Which strain along [001] under uniaxial stress gives NaZn2Ge2 (I4/mmm) the density we want?

I want the density of NaZn2Ge2 (I4/mmm) to come to 5.270 g/cm³, within 0.005 g/cm³, and I search for the strain along [001] under uniaxial stress that achieves this with PBE+D3(BJ) calculations in CP2K. I can only run the calculations at -2, -1, 0, +1 and +2 %, so the answer must be picked from these settings.

At 0 %, the first result is 5.224 g/cm³. The value so far is too low. Since stretching a crystal usually lowers its density, I know which side to search on, and I try -1 % next. It gives 5.250 g/cm³. The linear estimate from the last two runs is about -1.8 %. I use -2 %, the nearest available setting, which gives 5.273 g/cm³. That is close enough to 5.270 g/cm³, and the search ends.